Target: a uniaxial stress of -7.754 GPa (tolerance 0.800 GPa) for Nb3Co7Mo3 (R3m), to be reached by adjusting the strain along [0001] under uniaxial stress. Method PBE, code unnamed. Calculations are limited to -2, -1, +1 and +2 %.

The first run, at -1 %, gives -3.995 GPa. Because more stretching needs more tensile stress, a value that is too high calls for a move toward -2 %. That run gives -8.241 GPa. This is within the tolerance, and the search ends after two runs.